This search looks among 15 crystals that contain aluminium for one with a volume per atom of 11.247 Å³, within 0.500 Å³. Candidates are calculated one by one with LDA in VASP 6.6.1. The following table lists the candidates with their mean atomic mass, known beforehand.

| candidate | structure | mean atomic mass (u) |
|---|---|---|
| AlGa2N3 | P3m1 | 35 |
| GaAl3N4 | P-43m | 26 |
| Cr2AlBi | P2_1 | 85 |
| AlInSe2 | P4/mmm | 75 |
| AlCoNiAs | Pmc2_1 | 55 |
| AlIn3Sb4 | Cm | 107 |
| AlGa2P3 | Cm | 43 |
| Sc7AlN8 | Cmmm | 28 |
| Al2In2As3N | R3m | 65 |
| AlFe2Si | Heusler | 42 |
| AlNi2Au | F-43m | 85 |
| AlGaIn2O6 | Cm | 42 |
| Al2SeS | R3m | 41 |
| TaAlNiAg | F-43m | 94 |
| Al4SbAs2P | P3m1 | 51 |

Earlier results for crystals that contain aluminium show a trend. Those with a higher mean atomic mass mostly have a larger volume per atom. We use this to guide the choice.

We start with GaAl3N4, which gives 10.489 Å³.

The result is below the target. The next choice is Sc7AlN8, with a higher mean atomic mass of 28 u. It gives 10.606 Å³.

Too low. A crystal with a higher mean atomic mass is next. AlGa2N3 has 35 u and gives 10.823 Å³.

The value fits the target within the tolerance. The search ends after three runs.